# Finding the strain along [0001] under uniaxial stress at which MoC (WC type) reaches a set transverse strain

We look for the strain along [0001] under uniaxial stress that brings the transverse strain of MoC (WC type) to 0.106 %, within 0.020 %, calculating each setting with LDA in GPAW. We can only run the calculations at -1, -0.5, +0.5 and +1 %.

At −1 %, the first result is 0.209 %. The current value is too high. From physics, a crystal that is stretched in one direction usually shrinks across it. That points us to −0.5 %, and the run gives 0.103 %. That result is close enough to the target of 0.106 %, and we stop after two runs. For exactly 0.106 %, interpolation between the runs suggests a setting of about −0.514 %.